Target lattice parameter b of CuAg2Sn (Pmn2_1) by varying the pressure

Question: which pressure gives CuAg2Sn (Pmn2_1) a lattice parameter b of 4.88 Å, to within 0.01 Å? Runs with VASP 6.6.1 at the PBEsol level settle it. No setting other than 0, 4, 8 and 12 GPa can be run.

The run at 4 GPa comes first and gives 4.93 Å. With the value too high and given that pressure usually shortens the lattice parameters, the search continues at 12 GPa: 4.84 Å. From a straight line through the last two runs, the estimate is 8.4 GPa. The run at 8 GPa, nearest to it, gives 4.88 Å. The result is within tolerance, which ends the search after three runs.

The runs described above, in sequence:

```
pressure (GPa)  b (Å)
4                4.93
12               4.84
8                4.88
```